The aim here is to find the share of Ge replaced by Si at which the band gap of Ge (P4_32_12) reaches 0.73 eV, to within 0.04 eV. This was done with calculations using r2SCAN in GPAW 26.7.0. For this part of the report, the only settings that could be modelled were 0, 33.3, 50, 75 and 100 %.

The search began with a run at 50 %, giving 1.13 eV.
As the value is too high and the right direction is not yet known, the next run was at 0 %. It gives 0.70 eV.
Since this is within the tolerance, the search stopped at this point, having taken two runs.
Interpolation between the runs places exactly 0.73 eV at about 3.5 %.